**Finding the strain along [0001] under uniaxial stress that gives Si9Ge (R3m) a chosen uniaxial stress**

Calculations with PET-OMAD-S in UPET are used to answer one question: at which strain along [0001] under uniaxial stress does Si9Ge (R3m) reach a uniaxial stress of −1.8 GPa, within 0.2 GPa? The choice is restricted. Runs are possible at -1.6, -0.8, +0.8 and +1.6 %, and not at values in between.

The search begins at +0.8 %, and this run gives 1.2 GPa. Here the result is too high. Since more stretching needs more tensile stress, we can tell where to look rather than guess. The next run uses −1.6 %, and it yields −2.3 GPa. The target lies between the results at −1.6 % and at +0.8 %. So the next run is at −0.8 %, between the two. It gives −1.2 GPa. No setting gives a result within the tolerance. The target, −1.8 GPa, lies between the results for the neighbours −1.6 % and −0.8 %. The closer of these is −1.6 %, at −2.3 GPa. If we interpolate linearly, the target would be reached at about −1.24 %.